Screening crystals that contain cobalt to match a target net spin moment per atom

Which of 10 crystals that contain cobalt had a net spin moment per atom of 1.153 μB, within 0.030 μB? To find out, we calculated the net spin moment per atom of one candidate at a time, using PBEsol in PySCF.

The density of states near the Fermi level of each candidate was already known from earlier calculations. We listed these values in the table below.

```
candidate	structure	DOS within 0.2 eV of the Fermi level (states/eV per atom)
FeCoNi2	Heusler	1.708
CoCu	WC type	0.955
ZrCo2Sn	Heusler	0.241
CoCu	CsCl type	0.809
CoNi	Fd-3m	1.056
ZnCo3C	Pm-3m	0.739
CoSi	CsCl type	0.801
Co5Si3Ge2	P4/mmm	0.551
CoPt	CsCl type	1.596
CoPd	WC type	0.967
```

From earlier results we knew that, for crystals that contain cobalt, the net spin moment per atom mostly rose with the density of states near the Fermi level. So when we needed a larger net spin moment per atom, we looked at candidates with a higher density of states near the Fermi level.

The search started with CoCu (CsCl type). The calculation gave 0.751 μB. This was too low, so next we chose a crystal with a higher density of states near the Fermi level: CoNi, whose density of states near the Fermi level is 1.056 states/eV per atom. It gave 1.141 μB. This was the crystal we had been looking for, so the search stopped here.